### Picking out one of the crystals of 5 elements by its band gap

Target: a band gap of 0.753 eV, within 0.100 eV, among 13 crystals of 5 elements. Each candidate is calculated separately with AM05 in VASP. Before these calculations, the structures had been relaxed with PBEsol.

The candidates, with their mean atomic mass, which is known already:

```
candidate      structure  mean atomic mass (u)
Cs2Ag4IBrCl4          Pm                    87
K2Ag4IBrCl4           Pm                    72
NaLi2Sc3N3Cl3         Cm                    27
Ca3AgAu2Sb2P          Pm                   100
HfTiSiSnO8          Pmmm                    42
Tl8Te2SeC4S          R3m                   128
Zn2Cd2TeSe2S          P3                    84
Mg3SiGe2P3N3        P31m                    32
LaScAlGaO6            R3                    38
Lu4AlGaIn4N10         Pm                    70
Ca3Ag2AuSb2P          Pm                    90
AlGaIn2As2P2        Fmm2                    67
AlGaIn4Sb2As4         C2                    92
```

Guide for the choice: in earlier results for crystals of 5 elements, those with a higher mean atomic mass mostly have a smaller band gap. Mg3SiGe2P3N3 goes first and comes out at 1.470 eV. That's too high, so next is a crystal with a higher mean atomic mass: HfTiSiSnO8, at 42 u. It gives 1.382 eV. The result is above the target, so the next candidate should have a higher mean atomic mass. AlGaIn2As2P2 has 67 u and comes out at 0.755 eV. That matches the target of 0.753 eV, and the search is done after three runs.